## Searching crystals that contain phosphorus for a target bulk modulus

In this example we had 12 crystals that contain phosphorus and wanted to find one with a bulk modulus of 157 GPa, within 5 GPa. We calculated the bulk modulus with MACE-MPA-0 in MACE, one candidate at a time.

The mean nearest-neighbour distance of each candidate was already known from earlier calculations. We listed these values in the table below.

```
candidate    structure  mean nearest-neighbour distance (Å)
AlGa5As5P         P3m1                                 2.46
Al3Ga3AsP5        P3m1                                 2.39
Y4MgP4O          P-43m                                 2.29
Pt4SbP7             R3                                 2.31
InTlP2             R3m                                 2.59
Ca3BiAs2P        P-6m2                                 2.80
FeMoSbP           P3m1                                 2.42
Ga3In2As3P2         Cm                                 2.47
Cd2GeSnAsP3         Pc                                 2.46
In4BiSbP2          R3m                                 2.66
AlCuSb2P2           C2                                 2.41
In2AsP          P4/nmm                                 2.75
```

Among crystals that contain phosphorus, a larger mean nearest-neighbour distance had mostly gone together with a lower bulk modulus in earlier results. This pattern helped us decide which candidate to try. We started with In4BiSbP2. Its bulk modulus was 45 GPa. The result was below the target. We therefore picked Pt4SbP7, with a smaller mean nearest-neighbour distance of 2.31 Å, and got 172 GPa. Using a linear estimate from the last two results, we expected the target at a mean nearest-neighbour distance of about 2.35 Å. Among the remaining candidates, Al3Ga3AsP5 was nearest, at 2.39 Å. It gave 86 GPa. At this point the search stopped without a match. Based on the results so far and the rule that guided the search, the crystal we wanted should have had a mean nearest-neighbour distance between 2.31 Å and 2.39 Å, but none of the untried candidates fell in that range. The closest result came from Pt4SbP7, with 172 GPa.